We searched 10 crystals that contain selenium for one with a minimum direct gap of 0.98 eV (within 0.06 eV). Candidates were calculated one after another with LAK in VASP. All calculations started from structures that had been relaxed with r2SCAN+rVV10.

The mean atomic mass was already known for every candidate and is listed below.

```
candidate	structure	mean atomic mass (u)
Ge2Sn2Se3S	Pm	81.46
GeSeS	P6_3mc	61.22
W2TeSe3	P3m1	122.03
Mo2TeSe3	P3m1	92.74
Sn3Sb6Te11Se	Cm	122.35
SnSeS	P6_3mc	76.58
Se2C	Cmce	56.65
Se2C	Pa-3	56.65
CdPbSeS	R3m	107.66
Se2C	Pna2_1	56.65
```

For crystals that contain selenium, earlier results indicated that the minimum direct gap is mostly smaller where the mean atomic mass is higher. The choice was guided by this.

First calculated was Ge2Sn2Se3S, with a minimum direct gap of 1.32 eV. Since the result was too high, we chose Mo2TeSe3, with a higher mean atomic mass (92.74 u). Its result was 1.01 eV. This crystal met 0.98 eV, which ended the search after two runs.